Reaching a wanted density in CeO2 (fluorite) by adjusting the strain along [110] under uniaxial stress

The question for CeO2 (fluorite) is this: at which strain along [110] under uniaxial stress does its density come to 6.978 g/cm³, within 0.005 g/cm³? Calculations with PBE in VASP will tell us. Here the choice is limited: a run can be performed at -2, -1, 0, +1 and +2 %, and at no other setting.

The first run, at 0 %, gives 7.009 g/cm³. So far the result is too high. Physics tells us that stretching a crystal usually lowers its density, and following that hint we move to +1 %, where the value comes out at 6.988 g/cm³. That step moved the right way yet fell short, so the next run is at +2 %, further along, and it yields 6.965 g/cm³. No available setting meets the target of 6.978 g/cm³. It lies between the results for +1 % and +2 %, which are neighbours, but both miss the tolerance. Of these, +1 % comes closest with 6.988 g/cm³, and linear interpolation places the target at about +1.4 %.